Let's search 16 crystals of two elements for one whose band gap comes to 1.339 eV, within 0.200 eV, calculating one candidate at a time with HSE06 in VASP.

We can write down the mean nearest-neighbour distance for each candidate, since earlier calculations already give it:

| candidate | mean nearest-neighbour distance (Å) |
|---|---|
| BeTe (zinc blende) | 2.44 |
| BeSe (zinc blende) | 2.23 |
| GaAs (zinc blende) | 2.46 |
| SiTe2 (P4_12_12) | 2.50 |
| ZrO2 (rutile) | 2.10 |
| BeS (zinc blende) | 2.10 |
| GeSe2 (P4_12_12) | 2.35 |
| TeO2 (P4_12_12) | 1.87 |
| BaO (NiAs type) | 2.74 |
| PdTe (NiAs type) | 2.79 |
| SnO2 (P4_2/nmc) | 2.01 |
| SnO2 (P1) | 1.93 |
| AlO (Immm) | 1.89 |
| Si7Sn (Pmm2) | 2.38 |
| Li2Se (Pn-3m) | 2.38 |
| BeO (zinc blende) | 1.64 |

Going by earlier results for crystals of two elements, those whose mean nearest-neighbour distance is larger mostly have a band gap that is smaller. That steers the next pick. Starting with BeSe, we get a band gap of 3.493 eV. That is too high, so a crystal with a larger mean nearest-neighbour distance comes next: SiTe2, with a mean nearest-neighbour distance of 2.50 Å. It gives 1.435 eV. Here we have it: this crystal is the one we wanted.